Target: a volume per atom of 14.77 Å³ for Ba2IrO4 (I4/mmm), within 0.04 Å³, reached by adjusting the biaxial strain in the (001) plane. Each run is an LDA calculation in VASP. Only the settings -1, 0, +1 and +2 % can be used for runs.

At 0 %, the first result is 14.65 Å³. The value so far is too low. Since stretching a crystal usually gives it more volume, +1 % was run next. It gave 14.86 Å³. 0 % and +1 % are neighbouring settings. The target of 14.77 Å³ lies between their results, but neither is within the tolerance. The closest is +1 %, with 14.86 Å³. Linear interpolation between the two results puts the target at about +0.6 %.